Here the question is at which isotropic strain the shortest interatomic distance of ZnGeP2 (chalcopyrite) comes to 2.409 Å (within 0.003 Å). Calculations with PBE in the unnamed code provide the answer. Runs are available at 0, +0.75, +1.5, +2.25 and +3 % and at no other settings.

At 0 %, the starting point, the result is 2.360 Å. The value so far is too low. Since stretching the lattice lengthens the bonds, the next run moved to +0.75 %, which gave 2.376 Å.

Following a straight line through the two most recent runs, we expect the target around +2.30 %. At +2.25 %, the nearest available setting, we obtain 2.407 Å. This is close enough to 2.409 Å to satisfy the tolerance, and the search stops at this point.